The question is which of 10 crystals of space group R3c has a density of 8.534 g/cm³, within 0.100 g/cm³. The density is calculated with AM05 in SIESTA, one candidate after the other.

For all candidates, the mean atomic mass is known in advance:

| candidate | mean atomic mass (u) |
|---|---|
| LiTaO3 | 47.2 |
| ScGaO3 | 32.5 |
| ZrCdO3 | 50.3 |
| LuGaO3 | 58.5 |
| GaInO3 | 46.5 |
| AlGaO3 | 28.9 |
| NaNbO3 | 32.8 |
| LiNbO3 | 29.6 |
| LuAlO3 | 50.0 |
| AlInO3 | 38.0 |

The search relies on a rule for crystals of space group R3c. From earlier results, those with a higher mean atomic mass mostly show a higher density. Candidate 1 is AlGaO3, with a result of 5.212 g/cm³. This is too low. So a crystal with a higher mean atomic mass is next: ZrCdO3, with 50.3 u. It gives 6.439 g/cm³. The result is below the target. Next is LuGaO3, whose mean atomic mass is higher, at 58.5 u. It gives 8.591 g/cm³. This is the one that was looked for. The search stops after three runs.